We seek, among 13 boron vacancies, a crystal whose defect formation energy is 7.6 eV, to within 0.4 eV. Candidates are calculated one after another with PBE in VASP. Earlier calculations give the outward shift of the neighbours of every candidate. These values are collected in the following table.

```
candidate   crystal structure                                                                  defect  mean outward shift of neighbours (Å)
NbBO4                I4_1/amd                                             B vacancy, cell of 35 atoms                                   0.1
BN                   wurtzite   B vacancy, +2.4% biaxial strain in the (0001) plane, cell of 47 atoms                                   0.2
B4SbP3                  P-43m                                             B vacancy, cell of 31 atoms                                  -0.1
InBSbP                    R3m                                             B vacancy, cell of 27 atoms                                  -0.7
MoB2                     R-3m                               B vacancy (site 1 of 2), cell of 23 atoms                                   0.1
NbWB4                   P-6m2                               B vacancy (site 5 of 6), cell of 47 atoms                                  -0.1
TaB2                   P6/mmm  B vacancy, +0.75% biaxial strain in the (0001) plane, cell of 23 atoms                                   0.0
LiBC                 P6_3/mmc                                             B vacancy, cell of 53 atoms                                   0.2
RbBe2BO3F2                R32                                             B vacancy, cell of 35 atoms                                   0.1
AlBN2                      Cm                               B vacancy (site 1 of 2), cell of 31 atoms                                   0.2
Na3BN2                 P2_1/c                                             B vacancy, cell of 23 atoms                                  -0.8
ZrNb3B8                P6/mmm                               B vacancy (site 1 of 2), cell of 23 atoms                                   0.0
NiB                      Cmcm                                             B vacancy, cell of 23 atoms                                   0.0
```

Earlier work on boron vacancies shows a common tendency. Those with the larger outward shift of the neighbours mostly also have the higher defect formation energy. The next candidate is chosen with this in mind.

The first candidate is the B vacancy in NiB. Its defect formation energy comes out as 0.2 eV. The value lies below the target. A larger outward shift of the neighbours is called for, and the B vacancy in BN, at 0.2 Å, gives 7.5 eV. This meets the target of 7.6 eV within the tolerance. The crystal sought has been found after two runs.